The aim of this search is to find which of 14 crystals that contain magnesium has an effective electron mass of 0.336 mₑ, within 0.020 mₑ. The effective electron mass is calculated with PBEsol in VASP for one candidate at a time. The following table collects the band gap of every candidate, taken from earlier calculations.

| candidate | structure | band gap (eV) |
|---|---|---|
| Mg2C3 | Pnnm | 1.563 |
| Mg3Zn2CdS6 | P3m1 | 1.903 |
| KNaMgF4 | I4mm | 6.109 |
| Mg3H2Cl4 | I4/mmm | 3.708 |
| MgCdW2O8 | P2 | 3.113 |
| MgZn5O6 | P31m | 1.093 |
| CsMgBr3 | R-3m | 3.699 |
| BaCaMg4Bi4 | P2/m | 0.414 |
| Mg2GaAgSe2S2 | Pmn2_1 | 1.788 |
| MgCd3Se2S2 | Cmm2 | 1.176 |
| MgSiP2 | I-42d | 1.146 |
| MgZnSnSe4 | I-4 | 1.194 |
| Mg2Pb2SeS3 | P3m1 | 1.536 |
| MgCd2Te3 | Imm2 | 1.195 |

For crystals that contain magnesium, it is known from earlier results that the band gap and the effective electron mass mostly rise together: those with a larger band gap tend to have a larger effective electron mass. This served as a guide in choosing.

As a starting point, BaCaMg4Bi4 is calculated, giving an effective electron mass of 0.045 mₑ. As this is below the target, the next candidate is MgSiP2, whose band gap of 1.146 eV is larger. Its calculation yields 0.345 mₑ. With this result the search is complete: this crystal is the one that was looked for, and it took two runs to find it.